**The shear modulus of crystals that contain carbon and the choice of one crystal to match a target**

The exercise asked which of 15 crystals that contain carbon had a shear modulus of 129.4 GPa, within 7.0 GPa. The shear modulus was calculated with PBEsol in GPAW, one candidate at a time. Earlier calculations had given the formation energy for every candidate. These values are collected in the following table.

| candidate | structure | formation energy (eV/atom) |
|---|---|---|
| TiMo2SiC4 | P3m1 | 0.19 |
| Al4SeCN2 | I-42m | −0.73 |
| ScTaC2 | R-3m | −0.76 |
| HfC | rock salt | −1.00 |
| TaMoC2 | P4/mmm | −0.29 |
| CdGeCS | Pmm2 | 0.28 |
| Ta3MoC4 | Pmmm | −0.48 |
| Ta2C | CdI2 type | −0.66 |
| Ge3C | P-6m2 | 0.58 |
| Si3GeC4 | P3m1 | −0.08 |
| TaMoC2 | P-6 | 0.00 |
| SiC | zinc blende | −0.25 |
| Si3SnC4 | Amm2 | 0.10 |
| ZrTaC2 | P4/mmm | −0.82 |
| Sn5C3 | P-43m | 0.94 |

The choice was guided by earlier results for crystals that contain carbon: among them, a higher formation energy mostly came with a lower shear modulus.

For the first candidate, ScTaC2, the calculation gave 183.1 GPa.

The last value exceeded the target, so TaMoC2 (P4/mmm), with its higher formation energy of −0.29 eV/atom, was calculated next, giving 213.2 GPa.

The rule of thumb failed for TaMoC2 (P4/mmm), whose result moved away from the target. Since formation energy evidently did not settle the matter alone, we carried on. Since the last result was too high, a candidate with a higher formation energy was taken. For CdGeCS (0.28 eV/atom), 41.3 GPa was obtained.

From the last two results, a linear estimate gave a formation energy of about −0.01 eV/atom. Of those not yet calculated, TaMoC2 (P-6) was nearest at 0.00 eV/atom. It gave 128.9 GPa.

With the value inside the tolerance around the target of 129.4 GPa, this crystal was the answer, found after four runs.